Here is our question. Which of 12 crystals that contain sulfur has a density of 2.73 g/cm³, within 0.20 g/cm³? We calculate the density for one candidate at a time, using SevenNet-l3i5+D3(BJ) in SevenNet.

The mean atomic mass does not need to be calculated. The table below gives it for every candidate.

| candidate | mean atomic mass (u) |
|---|---|
| CdS (wurtzite) | 72.23 |
| Zn3Hg2Te3S2 (Cm) | 104.42 |
| Mg5TeS4 (I-4m2) | 37.74 |
| TiSiS4 (P-4m2) | 34.03 |
| ZnHgS2 (P3m1) | 82.52 |
| HfS2 (Pa-3) | 80.87 |
| Mo4Te3SeS4 (Cm) | 81.15 |
| In2CS (R3m) | 68.43 |
| GaIn5Se5S (P3m1) | 89.23 |
| Mg2Zn2SeS3 (P3m1) | 44.32 |
| ZrHfSe3S (Pm) | 89.78 |
| H6C8S (P2_1) | 8.95 |

Earlier work on crystals that contain sulfur gives us a hint. If the mean atomic mass is higher, the density is mostly higher as well. We follow this hint when choosing.

The search starts at Zn3Hg2Te3S2. There the density is 6.35 g/cm³. The result is above what we want. We turn to Mg2Zn2SeS3, which has a lower mean atomic mass of 44.32 u. Its calculation gives 3.39 g/cm³. A straight line through the last two results puts the target at a mean atomic mass of about 30.92 u. Of the remaining candidates, TiSiS4 comes nearest (34.03 u), and it gives 2.58 g/cm³. This crystal fits. The search is over.